Searching over the thickness of a film with (010) faces for a target density of states near the Fermi level in VWO4 (Cmmm)

Here the aim is to adjust the thickness of a film with (010) faces until the density of states near the Fermi level of VWO4 (Cmmm) comes within 0.005 states/eV per atom of 0.521 states/eV per atom. Each run is a calculation with PBE in VASP. Only the settings 3.4, 6.9, 10.3 and 13.7 Å are available for the calculations.

Our starting point is 13.7 Å, which gives 0.480 states/eV per atom. With the first run at an end of the range and its result too low, the remaining candidates lie on one side. 10.3 Å is run next and gives 0.506 states/eV per atom. The direction was correct, but the target has not yet been reached. Continuing to 6.9 Å, we obtain 0.519 states/eV per atom. This lies within the tolerance, and we stop the search at this point.